# Selection of a crystal with a given volume per atom from crystals of space group Fm-3m that contain tin

The question is which of 8 crystals of space group Fm-3m that contain tin has a volume per atom of 23.56 Å³, within 0.40 Å³. The volume per atom is calculated for one candidate at a time with r2SCAN in the unnamed plane-wave code. Known values of mean atomic mass for all candidates are given in the following table.

```
candidate  mean atomic mass (u)
Si3Sn                     50.74
Sn3Se                    108.78
SnF3                      43.93
Mg2Sn                     55.77
SnTe3                    125.38
Cs2SnI6                  127.33
Nb3Sn                     99.36
CoSn3                    103.77
```

The candidates were chosen with the help of a trend seen in earlier results for crystals of space group Fm-3m that contain tin: where the mean atomic mass is higher, the volume per atom is mostly larger as well. The search is started with SnTe3. Its volume per atom is found to be 29.04 Å³. Too high a value is found, so the search moves to a lower mean atomic mass. For CoSn3, with 103.77 u, 23.35 Å³ is obtained. The target of 23.56 Å³ is met within the tolerance, so this crystal is the one that was looked for.